The task is to find the biaxial strain in the (001) plane that brings the in-plane stress of ZrHf2NbO8 (Pmm2) to 4.642 GPa, within 0.800 GPa, using PBE in VASP. Our options for the calculation are -1.5, -0.75, +0.75 and +1.5 %. Any answer has to be one of these.

First we try -0.75 %, which gives -4.296 GPa. So far the result is too low. We know that more stretching needs more tensile stress. That points us to +1.5 %, which comes out at 8.033 GPa.

Drawing a straight line through these two points, the target falls at roughly +0.88 %. We go to +0.75 %, the closest setting we can use, and get 4.111 GPa. That is within the tolerance, so we stop.